## Picking one of the crystals that contain strontium by its elastic constant C11

This section searches 12 crystals that contain strontium for one with an elastic constant C11 of 200 GPa. A deviation of 10 GPa is allowed. Each candidate is calculated separately with PBEsol in GPAW.

The table below lists the formation energy of each candidate. These values come from earlier calculations.

| candidate | structure | formation energy (eV/atom) |
|---|---|---|
| SrGaGeH | P3m1 | -0.520 |
| SrMgO2 | P4/mmm | -2.431 |
| SrNi2O6 | P-31m | -1.064 |
| SrTl | CsCl type | -0.476 |
| Sr3HfTi2O9 | P-3m1 | -3.275 |
| SrAlGaSe4 | P4/nbm | -1.146 |
| SrPbF4 | R-3m | -3.132 |
| Sr2ZrHfO6 | P4/mmm | -3.356 |
| SrTi2PbO6 | Fm-3m | -2.791 |
| SrZrO3 | cubic perovskite | -3.341 |
| K2SrC2O6 | R-3m | -2.066 |
| SrHfO3 | cubic perovskite | -3.372 |

The choice of candidate follows earlier results. For crystals that contain strontium, the elastic constant C11 mostly falls as the formation energy rises.

1. For the first run, I chose SrHfO3. Its calculated elastic constant C11 is 375 GPa.
2. Since the value is too high, the search moves to a higher formation energy. The next candidate is K2SrC2O6, with -2.066 eV/atom. It gives 98 GPa.
3. A straight line through the last two results puts the target at a formation energy of about -2.547 eV/atom. Of the remaining candidates, SrMgO2 comes nearest, with -2.431 eV/atom. It gives 203 GPa.

The target of 200 GPa is met within the tolerance. The search over crystals took three runs.